Which of these 8 crystals of space group P3m1 has a density of states near the Fermi level of 0.16 states/eV per atom, to within 0.02 states/eV per atom? To find out, we calculate the density of states near the Fermi level for one candidate at a time, using rev-vdW-DF2 in Quantum ESPRESSO 7.5. The following table gives the mean atomic mass of each candidate. These values are known before the search begins.

| candidate | mean atomic mass (u) |
|---|---|
| Al2CuPbS5 | 53.89 |
| HfNbSnSe6 | 95.99 |
| MoSnSe4 | 88.42 |
| TaMoTe3S | 115.29 |
| Ti2PtTe4Se2 | 106.57 |
| Si4Ge2PbC3 | 50.08 |
| MoSnS4 | 57.15 |
| MoSnTe4 | 120.84 |

Among crystals of space group P3m1, a higher mean atomic mass mostly goes together with a higher density of states near the Fermi level, as earlier results show. This gives us a useful hint for choosing the next candidate.

1. We start with MoSnS4, whose density of states near the Fermi level comes out as 0.23 states/eV per atom.
2. The result is above the target. Moving to a lower mean atomic mass leads to Si4Ge2PbC3, whose mean atomic mass is 50.08 u. The calculation gives 0.15 states/eV per atom.

That is within the tolerance, which means we have found the crystal we wanted.